From 13 crystals of space group P-4m2 that contain selenium, find one with a band gap of 1.715 eV, to within 0.100 eV. Candidates are calculated singly with mBJ in VASP 6.6.1. The crystal structures were relaxed beforehand with another method, PBEsol.

The table gives the known mean atomic mass of the candidates:

```
candidate   mean atomic mass (u)
HgCdSe2                      118
Hg2SeS                       128
Zn4Te3Se                      90
Pb2TeSe                      155
Hg2TeSe                      152
Zn6SeS5                       53
Cd4Te3Se                     114
Zn2SeS                        60
Cd2TeSe                      108
MgZnSe2                       62
Zn6Te3SeS2                    77
Mn2SeO                        51
Zn2TeSe                       84
```

Earlier results for crystals of space group P-4m2 that contain selenium show that those with a higher mean atomic mass mostly have a smaller band gap. This guides the choice of the next candidate.

Starting with MgZnSe2, the result is 3.285 eV. Since the value is too high, the search moves to a higher mean atomic mass. The choice is Cd2TeSe (108 u), which gives 1.682 eV. Match found. The search is complete after two runs.